### Exercise: setting the density of SiGeO4 (P-42_1m) by changing the biaxial strain in the (100) plane

Here the task is to tune the biaxial strain in the (100) plane until the density of SiGeO4 (P-42_1m) is 5.36 g/cm³, within 0.01 g/cm³. The runs are done with PBEsol in GPAW. In this exercise, calculations are limited to -2.4, -1.2, 0, +1.2 and +2.4 %.

We start at 0 % and get 5.24 g/cm³. At this point the result is too low, and stretching a crystal usually lowers its density. The search therefore continues with −2.4 %, which yields 5.36 g/cm³. This is within the tolerance, so the search ends here.